The task is to find the strain along [100] under uniaxial stress for which the uniaxial stress of CuAgS (Cmcm) equals 1.2 GPa, allowing 0.1 GPa. Runs are done with PET-OMAD-S in UPET 0.3.1. We are restricted to -2.4, -1.2, +1.2 and +2.4 %. Any other setting cannot be run.

The first calculation, at −2.4 %, comes out at −1.2 GPa. As the value is too low and more stretching needs more tensile stress, the search moves to −1.2 %. This gives −0.7 GPa. A straight line through the last two runs reaches the target at about +3.4 %. Nearest available setting is +2.4 %, which gives 1.2 GPa. Inside the tolerance, so search finished. Total: three runs.